Al3InO6 (R32): finding the right biaxial strain in the (0001) plane for a target mean nearest-neighbour distance

So for Al3InO6 (R32), we're looking for the biaxial strain in the (0001) plane where the mean nearest-neighbour distance comes out at 1.875 Å, within 0.002 Å. The runs are PBEsol, done in VASP. The choices are -2, -1, 0, +1 and +2 %. Those are the only settings we can run.

Let's begin at 0 %. We get 1.896 Å. The last value was too high. We know stretching a crystal usually moves its atoms apart. That tells us the side to search. -2 % is next, and it gives 1.875 Å. This one is within the tolerance. So we are finished. It took two runs.